Looking among 11 crystals that contain selenium for an effective hole mass of 1.017 mₑ within 0.030 mₑ. Effective hole mass is calculated for one candidate at a time, with PBEsol in VASP 6.6.1. Each candidate already has a calculated minimum direct gap, listed below.

| candidate | structure | minimum direct gap (eV) |
|---|---|---|
| K6NbPSe8 | R3 | 1.847 |
| Al2GeSe | I-42d | 1.295 |
| Be2TeSe | P-4m2 | 1.699 |
| MgZn2CdSe4 | Amm2 | 1.191 |
| Mg2CdSeS2 | Cmc2_1 | 2.282 |
| AlGaCu2Se2S2 | C2 | 0.885 |
| BeCd5SeS5 | Cm | 1.169 |
| SrLi4Se2Cl2 | P4/mmm | 2.875 |
| In2HgSe4 | I-4 | 0.510 |
| Zn2TeSe | P3m1 | 0.468 |
| Li2AlInSe4 | I-4 | 2.161 |

Earlier results for crystals that contain selenium show that those with a larger minimum direct gap mostly have a larger effective hole mass. This guides the choice. Beginning with Li2AlInSe4, the result is 0.526 mₑ. That is too low, so the next candidate has a larger minimum direct gap: SrLi4Se2Cl2, with 2.875 eV. It gives 1.032 mₑ. This crystal lies within tolerance of the target, and the search is complete.